### Picking a crystal by its shear modulus from among crystals that contain nitrogen

Which of 12 crystals that contain nitrogen has a shear modulus of 47.07 GPa, within 4.00 GPa? I calculated the shear modulus with PET-OMat-S in UPET, one candidate at a time.

I started from earlier calculations, which provide the formation energy of every candidate, as listed below.

```
candidate	formation energy (eV/atom)
TiNb2N3 (I4/mmm)	-1.2094
TiTaN2 (P-6m2)	-1.4415
RuMoN2 (P-3m1)	0.0437
Zr3HfCN3 (R3m)	-1.6219
ZrTiNbN3 (I4mm)	-1.4848
Fe8CN (Fm-3m)	0.0141
Sc3AlInN5 (C2/c)	-1.3086
Y6ScInN8 (R-3m)	-1.5399
Zr2Hf2NbN5 (R-3m)	-1.6574
Ti5C2N3 (P-6m2)	-0.9478
Ga2In3N5 (Cm)	-0.1469
MgZnC2N4 (I2_12_12_1)	-0.3946
```

To pick the next candidate, I leaned on a pattern seen in earlier results for crystals that contain nitrogen: where the formation energy is higher, the shear modulus is mostly lower.

1. The first candidate is Y6ScInN8, and its shear modulus comes out as 104.50 GPa.
2. That is too high, so next comes a crystal with a higher formation energy: Ti5C2N3, with -0.9478 eV/atom. It gives 100.01 GPa.
3. The result is above the target, so I picked Fe8CN, whose formation energy is higher at 0.0141 eV/atom. It gives 44.47 GPa.

This crystal fits the target of 47.07 GPa, and I stopped there after three runs.